### Tuning the lattice parameter c of Na4PNF2 (P3m1) by pressure

We ask at which pressure the lattice parameter c of Na4PNF2 (P3m1) reaches 10.4370 Å, within 0.0600 Å, and answer with SevenNet-l3i5 calculations in SevenNet. Runs are available at 0, 3, 6 and 9 GPa and at no other setting.

The first run, at 3 GPa, gives 10.0395 Å. With the value too low, the study turns to the side that the physics favours, because pressure usually shortens the lattice parameters. It runs 0 GPa and obtains 10.4517 Å. The value is close enough to the target, so the search concludes after two runs. An interpolation between the runs places exactly 10.4370 Å at about 0.11 GPa.